At which strain along [111] under uniaxial stress does the volume per atom of Cd2Os2O7 (Fd-3m) come to 11.986 Å³, within 0.008 Å³? To answer this, r2SCAN calculations are run in VASP at several settings. Calculations are possible at -3, -2, -1 and 0 %. Settings in between these values are not covered.

At 0 %, the first calculation gives 12.087 Å³. The next setting follows from the fact that stretching a crystal usually gives it more volume. Since the value so far is too high, the run is made at -2 %, and the result is 11.985 Å³. The search is complete after two runs, because this value is within the tolerance.